Selecting from single layers by electron affinity

Target: an electron affinity of 5.56 eV ± 0.10 eV, sought among 11 single layers. Each candidate is a separate PBE+D3 calculation in CP2K 2026.2.

Previous calculations supply the mean nearest-neighbour distance of each candidate, shown in the table that follows.

```
candidate  mean nearest-neighbour distance (Å)
ZnSn2O3                                 2.1216
PbO                                     2.2792
GaP                                     2.2645
SnS2                                    2.6118
GeC                                     1.8694
Bi2Te3                                  3.1235
Bi2S3                                   2.8053
Sb4Se5S                                 2.6381
Al3BN4                                  1.6246
GaN                                     1.8592
Mg2ZnCl6                                2.5130
```

Among single layers, a larger mean nearest-neighbour distance has mostly gone with a larger electron affinity in earlier results. The search used this as a guide.

The first candidate is GaP, with an electron affinity of 4.27 eV. The value is below the target, so SnS2 is chosen for its larger mean nearest-neighbour distance of 2.6118 Å. Its result is 5.59 eV. That matches 5.56 eV closely enough, so the search stops after two runs.